# Selecting from crystals of the CsCl type that contain gold by elastic constant C44

Among 8 crystals of the CsCl type that contain gold, one with an elastic constant C44 of 10 GPa within 2 GPa is sought. PET-OMAD-S calculations in UPET, one candidate at a time.

Below are the mean nearest-neighbour distances of all candidates, as calculated earlier.

| candidate | mean nearest-neighbour distance (Å) |
|---|---|
| MgAu | 2.82 |
| BeAu | 2.54 |
| LuAu | 3.02 |
| LaAu | 3.23 |
| YAu | 3.07 |
| CsAu | 3.60 |
| ZnAu | 2.71 |
| ScAu | 2.90 |

For crystals of the CsCl type that contain gold, earlier results link a larger mean nearest-neighbour distance mostly to a lower elastic constant C44. The choice of candidates follows this.

First candidate: ZnAu, 51 GPa. The result is too high, which points to a larger mean nearest-neighbour distance. The next candidate is therefore CsAu, with a mean nearest-neighbour distance of 3.60 Å, and it gives 10 GPa. This crystal is the one looked for, and the search ends here.